Finding the biaxial strain in the (11-20) plane that gives CoCu3 (R-3m) the wanted maximum atomic spin moment

Using PBEsol in VASP, I search for the biaxial strain in the (11-20) plane at which the maximum atomic spin moment of CoCu3 (R-3m) equals 1.377 μB, within 0.008 μB. I can only run the calculation at the following settings: -4.5, -3, -1.5 and 0 %.

At -1.5 % the calculation gives 1.488 μB. Since the result lies above the target and one run says nothing about the direction, I add a run at -3 %, which gives 1.429 μB.

If I draw a straight line through the last two results, it meets the target near -4.3 %. I run the closest available setting, -4.5 %, and obtain 1.380 μB. That is close enough to the target of 1.377 μB, and I stop after three runs.

To close, I list the runs described above in the table below, kept in the order in which I ran them.

```
strain (%)  max. spin moment of an atom (μB)
-1.5                                   1.488
-3                                     1.429
-4.5                                   1.380
```